Task: among 11 crystals of space group I4/mmm, find one whose mean nearest-neighbour distance is 2.420 Å, within 0.030 Å. Candidates are computed one after another. We use optB88-vdW in VASP. The following table shows the mean atomic mass for each candidate. These values are known in advance.

```
candidate,mean atomic mass (u)
AuPt2,196
LaRu2Si2,79
Co,59
Hf2Ag,155
Cu2Ag,78
Ba3Zr2O7,59
In,115
HfTi2N3,53
MoSi2,51
Cr2Al,44
LaMo2B2,70
```

For crystals of space group I4/mmm, mean atomic masses and mean nearest-neighbour distances mostly rise together in earlier results. So a higher mean atomic mass points to a larger mean nearest-neighbour distance. The choice follows this rule.

1. First candidate: LaRu2Si2, with a mean nearest-neighbour distance of 2.572 Å.
2. The result lies above the target. So we move to a lower mean atomic mass. Co, with 59 u, gives 2.426 Å.

This crystal is the one we were looking for. The search ends.